Question: which of 13 point defects in crystals that contain zinc has a maximum gap near the Fermi level of 0.74 eV, within 0.04 eV? The maximum gap near the Fermi level is calculated with r2SCAN in GPAW 26.7.0, one candidate at a time.

The candidates and their distance to the site's neighbours, taken from earlier calculations:

| candidate | crystal structure | defect | mean distance to neighbours (Å) |
|---|---|---|---|
| Zn2GaCuS4 | I-42m | 12.5% Br | 2.6196 |
| ZnGeAs2 | I-42d | 25% Cu | 2.3618 |
| ZnTe | P6_422 | 8.33% As | 2.4388 |
| ZnCd3O4 | P-43m | Mg-doped, cell of 32 atoms | 1.9815 |
| CdZnS2 | P3m1 | 25% I | 2.9340 |
| Zn2TeSe | P3m1 | 5.56% Al | 2.5592 |
| Mg2ZnCdTe4 | Cm | 25% In | 2.9471 |
| Rb3KZnP2 | R3m | 12.5% Se | 2.3161 |
| ZnO | zinc blende | Se-doped, cell of 32 atoms | 2.3388 |
| ZnS | P3m1 | 4.17% Cl | 2.5436 |
| MgZnCd2O4 | Pm | In-doped, cell of 32 atoms | 2.0783 |
| ZnGeP2 | I-42d | In-doped, cell of 40 atoms | 2.5225 |
| ZnCdSe2 | P3m1 | Al-doped, cell of 32 atoms | 2.4718 |

For point defects in crystals that contain zinc, earlier results indicate that the maximum gap near the Fermi level is mostly larger when the distance to the site's neighbours is larger. This is used to select candidates.

The first candidate is Zn2TeSe with 5.56% Al. Its maximum gap near the Fermi level comes out as 1.14 eV. The result is too high. Se-doped ZnO, with a smaller distance to the site's neighbours of 2.3388 Å, follows and gives 1.04 eV. Above target, so the next choice is In-doped MgZnCd2O4, with a smaller distance to the site's neighbours of 2.0783 Å. It yields 0.66 eV. The value is below the target. The next candidate, Rb3KZnP2 with 12.5% Se, has a larger distance to the site's neighbours (2.3161 Å) and gives 0.89 eV. The closest result was that of In-doped MgZnCd2O4, 0.66 eV. By the computed values and the search rule, the wanted distance to the site's neighbours lies between 2.0783 Å and 2.3161 Å. The list of untried candidates contains none in this range, and the search ends here without a match.